For MgZnHg6Te6SeS (R3m), the biaxial strain in the (0001) plane is adjusted until the calculated strain normal to the plane lies within 0.10 % of 1.12 %. All runs use PBEsol in VASP. Calculations are available only at the following settings: -1.5, -0.75, +0.75 and +1.5 %.

The first run, at +0.75 %, gives -0.61 %. The current result is too low, and a crystal that is stretched in a plane usually gets thinner across it. The search therefore moves to -1.5 %. Result: 1.12 %. With this result the target of 1.12 % is reached within the tolerance, and the search stops.